## Target volume per atom: a search through crystals of space group I4/mmm

Which of 10 crystals of space group I4/mmm reaches a volume per atom of 12.39 Å³? A deviation of up to 0.60 Å³ is accepted. The candidates are calculated one after the other, using LDA in CP2K 2026.2. The candidates and their known mean atomic masses are as follows.

```
candidate,mean atomic mass (u)
Bi2SeO2,105.79
TlNi2S2,77.18
LaCo2Ge2,80.41
Cu3Si,54.68
ZrH2,31.08
Zr2Pb3Te7,141.44
Pb3SeS2,127.45
Sc2BC2,24.95
In3Sb2P,103.16
Bi2SO2,96.40
```

Earlier results for crystals of space group I4/mmm show a trend. Those with a higher mean atomic mass mostly have a larger volume per atom. This guides the choice of candidates. ZrH2 is calculated first. It gives 8.71 Å³. The value lies below the target. So the next candidate should have a higher mean atomic mass. Cu3Si is chosen, at 54.68 u. Its result is 11.30 Å³. A linear estimate from the last two results gives a mean atomic mass of about 64.61 u. The closest remaining candidate is TlNi2S2, with 77.18 u. Its result is 16.75 Å³. Outcome: no crystal found. Range expected for the mean atomic mass: 54.68 u to 77.18 u. This range follows from the results so far and the search rule. No untried candidate lies within it. Closest result: 11.30 Å³, obtained for Cu3Si. Runs made in total: three runs.